We ask at which pressure the density of InSe (P6_3/mmc) reaches 5.52 g/cm³, within 0.02 g/cm³, and answer with r2SCAN+D3(BJ) calculations in VASP. The answer has to come from a fixed set of settings, because runs are possible only at 0, 0.5, 1 and 2 GPa.

At 0 GPa, our first run yields 5.42 g/cm³. The value so far is too low. Since pressure raises the density, we move to 1 GPa, which gives 5.61 g/cm³. A linear estimate from the last two runs points to about 0.53 GPa. We run at 0.5 GPa, the closest setting we have, and get 5.52 g/cm³. With this value inside the tolerance, the search is complete after three runs.